**Finding the biaxial strain in the (100) plane that gives NaTi2BiO6 (C2/m) a chosen effective electron mass**

The aim here is an effective electron mass of 1.566 mₑ for NaTi2BiO6 (C2/m), to within 0.005 mₑ, by adjusting the biaxial strain in the (100) plane. Each trial is a calculation with r2SCAN in VASP 6.6.1. The calculations can only be carried out at a fixed set of settings, namely -2, -1, 0, +1 and +2 %.

At +1 %, the starting point, the result is 1.654 mₑ.
The value is above the target, but from one run we cannot yet tell which way the setting should change. A second run at +2 % gives 1.676 mₑ.
The last two points, joined by a straight line, suggest about -3.0 %. So the next run is at -2 %, the nearest setting, with a result of 1.566 mₑ.
The search ends at -2 %, where the result of 1.566 mₑ meets the target, after three runs.

The table below lists every run described above, in the order in which it was carried out.

| strain (%) | electron mass (mₑ) |
|---|---|
| 1 | 1.654 |
| 2 | 1.676 |
| -2 | 1.566 |